Which of the crystals that contain boron reaches the wanted formation energy?

Which of 11 crystals that contain boron has a formation energy of -0.40 eV/atom, within 0.03 eV/atom? We calculate the formation energy one candidate at a time with LDA in CP2K.

For each candidate, we already know the mean nearest-neighbour distance from previous calculations. The table collects these values.

```
candidate	structure	mean nearest-neighbour distance (Å)
B5Sb2P3	R3m	1.99
AlBSb2	Amm2	2.37
Ga2BSbN2	P3m1	1.92
CaB6	Pm-3m	1.85
BN	P-6m2	1.44
GaAg2BSe4	I-4	2.24
Al2GaBAs4	Pmm2	2.32
Ga2BP3	P3m1	2.14
ScBSb2	P3m1	2.38
Ga3InBBi5	R3m	2.62
ScBAs2	P3m1	2.19
```

Earlier results for crystals that contain boron suggest a rule of thumb. If the mean nearest-neighbour distance is larger, the formation energy is mostly higher as well, and this steers the search. First comes GaAg2BSe4, with a result of -0.23 eV/atom. Too high, so we pick Ga2BP3, with a smaller mean nearest-neighbour distance of 2.14 Å, and get -0.22 eV/atom. The result for Ga2BP3 moves away from the target, against the rule of thumb, so the mean nearest-neighbour distance does not decide everything. Since the value is too high, we try B5Sb2P3, which has a smaller mean nearest-neighbour distance (1.99 Å). It gives 0.02 eV/atom. For B5Sb2P3, the value goes the wrong way, which shows that the mean nearest-neighbour distance is not all that counts. Since the value is too high, we try Ga2BSbN2, which has a smaller mean nearest-neighbour distance (1.92 Å). It gives -0.19 eV/atom. We need a lower result, so we take CaB6, with a smaller mean nearest-neighbour distance of 1.85 Å. The calculation gives -0.39 eV/atom. This is the crystal we look for, and no further candidates are needed.